At which strain along [001] under uniaxial stress does the uniaxial stress of SrTe (rock salt) reach 0.771 GPa, within 0.200 GPa? PBE calculations in VASP 6.6.1 answer this. The set of possible settings consists of -2.4, -1.2, +1.2 and +2.4 % and nothing in between.

The search begins at −2.4 %, which gives −2.029 GPa. We know that more stretching needs more tensile stress. With the current value too low, this points to +1.2 %, which yields 0.805 GPa. The search ends at +1.2 %, where the value of 0.805 GPa meets the target, after two runs.